The question is at which biaxial strain in its plane the film height of NbVS4 (single layer) reaches 3.064 Å, within 0.005 Å. I answered it with LDA calculations in GPAW. Only 0, +1, +2 and +4 % are available as settings for the runs.

A first calculation at 0 % returns 3.087 Å. The first result, taken at the outermost setting, exceeded the target. The search can only move one way from there, so +2 % followed, giving 3.040 Å. A linear estimate from the last two points puts the target near +1.0 %. The closest setting that can be run is +1 %, and it gives 3.063 Å. That is within the tolerance, so the search stops here.